The question is which of 10 films with (010) faces has an ionisation energy of 7.788 eV, within 0.100 eV. The ionisation energy is calculated for one candidate at a time, with r2SCAN in VASP.

The table below gives the band gap for each candidate. These values come from earlier calculations.

| candidate | crystal structure | film | band gap (eV) |
|---|---|---|---|
| Sc2Ge2Te4Se(010) | Cm | 8.6 Å | 1.1 |
| AlIn2P3(010) | Cc | 10.5 Å | 1.9 |
| Al2In3As3P2(010) | Cm | 8.3 Å | 1.6 |
| GeSnTe2(010) | Cm | 8.6 Å | 0.9 |
| AlGa4InN6(010) | Cm | 4.9 Å | 1.6 |
| SiGeO4(010) | Cmmm | 12.3 Å | 3.0 |
| NaCdSb(010) | Pnma | 4.7 Å | 0.9 |
| NbAlO4(010) | Pbcn | 5.6 Å | 4.3 |
| SiGeSnN4(010) | P2_1/m | 7.9 Å | 0.5 |
| Sc3AlInN5(010) | Imm2 | 4.5 Å | 1.6 |

Earlier results for films with (010) faces show a pattern. Those with a larger band gap mostly have a higher ionisation energy. This guides our choice among them.

We start with SiGeSnN4(010). The calculation gives 5.865 eV. The value lies below the target. So the next candidate should have a larger band gap. We take AlIn2P3(010), whose band gap is 1.9 eV. The result is 5.545 eV. The value for AlIn2P3(010) went away from the target. This contradicts the rule of thumb. The band gap is only part of the picture. The search goes on from here. Since the result is too low, the next candidate has a larger band gap. It is NbAlO4(010), whose band gap is 4.3 eV. The calculation gives 7.761 eV. The result lies within the tolerance. So this is the crystal sought.